PBE calculations in the unnamed code are used to find the thickness of a film with (11-20) faces at which the mean nearest-neighbour distance of Nb2WCN2 (P3m1) equals 2.101 Å to within 0.002 Å. Runs are available at 4.4, 5.9, 7.4 and 8.8 Å and at no other settings.

We begin at 7.4 Å and obtain 2.126 Å. The result is too high, but a single run says nothing about which way to go. A second run at 8.8 Å gives 2.136 Å.

Since the last step took us away from the target, the next setting is 5.9 Å, on the other side. It gives 2.100 Å. This is within the tolerance, so the search is complete.